At which strain along [1-100] under uniaxial stress does the band gap of TiSiC2 (P6_3mc) come to 0.95 eV? We accept results within 0.01 eV. The calculations use PW91 in Quantum ESPRESSO. Before these calculations, the structures had been relaxed with a different method, PBE. Only the following settings are possible for the runs: -4.5, -3, -1.5 and 0 %.

The first result, at 0 %, is 1.02 eV.

The search started at one end of the range, and the result was too high. That leaves only the settings on one side. I chose -1.5 % for the next run. The result was 0.95 eV.

This result is within the tolerance. The search took two runs in total.